### Which of the point defects in crystals that contain oxygen has the wanted defect formation energy

Search among 11 point defects in crystals that contain oxygen for a defect formation energy of 5.1 eV, tolerance 0.1 eV. Each candidate run separately with PBE in CP2K. Each candidate already has a calculated outward shift of the neighbours. The values are below.

```
candidate	crystal structure	defect	mean outward shift of neighbours (Å)
HfTi3O8	Pm	O vacancy (site 2 of 8), cell of 23 atoms	-0.12
La2BiO2	I4/mmm	La vacancy, cell of 24 atoms	0.18
SiSn3O8	Cmmm	O vacancy (next to 3 Sn), cell of 23 atoms	-0.10
ZrHfO4	Pc	O vacancy (site 1 of 4), cell of 23 atoms	0.00
MgZn5O6	P3m1	O vacancy (site 6 of 6), cell of 35 atoms	-0.05
HfSiO4	F-43m	Si-on-Hf antisite, cell of 24 atoms	-0.25
Hf2SiSnO8	I-4m2	Sn-on-Hf antisite (8-fold site), cell of 24 atoms	0.03
Sc4SnO8	C2/m	O vacancy (next to 1 Sc and 2 Sn), cell of 25 atoms	-0.06
HfTiPb2O6	P4mm	O vacancy (next to 1 Hf and 1 Ti), cell of 29 atoms	0.09
Hf3TiO8	I-42m	O vacancy (3-fold site), cell of 23 atoms	-0.02
Sr2CuO3	Immm	Sr vacancy, cell of 29 atoms	0.19
```

For point defects in crystals that contain oxygen, a larger outward shift of the neighbours mostly goes with a higher defect formation energy. That is from earlier results. We use it to pick the next candidate. Started with the O vacancy in Sc4SnO8. Got 4.2 eV. Too low a result points to a larger outward shift of the neighbours, and the Sn-on-Hf antisite in Hf2SiSnO8, at 0.03 Å, is calculated next, yielding 7.3 eV. Linear estimate: outward shift of the neighbours near -0.03 Å. Nearest remaining candidate is the O vacancy in Hf3TiO8, at -0.02 Å. Got 5.9 eV. From the last two results, a straight line points to an outward shift of the neighbours of about -0.05 Å. Ran the O vacancy in MgZn5O6 (-0.05 Å): 5.1 eV. That matches the target of 5.1 eV. This is the crystal we looked for.